At which biaxial strain in the (0001) plane does the density of Sn4Se3S5 (P3m1) reach 5.10 g/cm³, within 0.02 g/cm³? PBE+D3(BJ) calculations in GPAW 26.7.0 are used to find out. Runs are available only at -4.5, -3, -1.5 and 0 %.

We begin at -4.5 % and obtain 5.42 g/cm³. The last result is too high. Given that stretching a crystal usually lowers its density, the search continues with -3 %. The result there is 5.31 g/cm³.

A straight line through the last two runs reaches the target at about -0.1 %. The nearest available setting, 0 %, gives 5.11 g/cm³. This meets the target of 5.10 g/cm³ within the allowed deviation. No further runs are needed.